Which of 13 crystals that contain rubidium has a band gap of 1.784 eV, within 0.100 eV? The band gap is calculated for one candidate at a time with r2SCAN in the unnamed code. The search is guided by the mean atomic mass, which is known for each candidate and listed here.

| candidate | mean atomic mass (u) |
|---|---|
| RbTi2PC (P4mm) | 44.84 |
| Rb2PdC2 (P-3m1) | 60.28 |
| RbKBa3Sr3 (Pm) | 99.93 |
| RbYTe2 (P6_3/mmc) | 107.39 |
| CsRbCuBr4 (I-4m2) | 85.93 |
| RbAgSe (half-Heusler) | 90.77 |
| RbYbSeS (R3m) | 92.39 |
| RbK2Mn2F7 (I4/mmm) | 33.88 |
| RbIn2Au4 (I4/mcm) | 157.57 |
| RbAgB2F8 (Amm2) | 30.58 |
| Rb2As3 (Fmmm) | 79.14 |
| RbMnF3 (cubic perovskite) | 39.48 |
| Rb3Cr2Cl9 (P6_3/mmc) | 48.53 |

Among crystals that contain rubidium, a higher mean atomic mass has mostly gone with a smaller band gap in earlier results. This trend guides the choice of candidates. Starting with RbYbSeS, the calculated band gap is 0.000 eV. The last result falls short of the target, so Rb3Cr2Cl9 is calculated next, with a lower mean atomic mass of 48.53 u. It gives 2.435 eV. By a straight line through the two latest results, the target lies near a mean atomic mass of 60.26 u. So next is Rb2PdC2, at 60.28 u: 1.727 eV. This value matches 1.784 eV within the tolerance, so this crystal is the one that was looked for.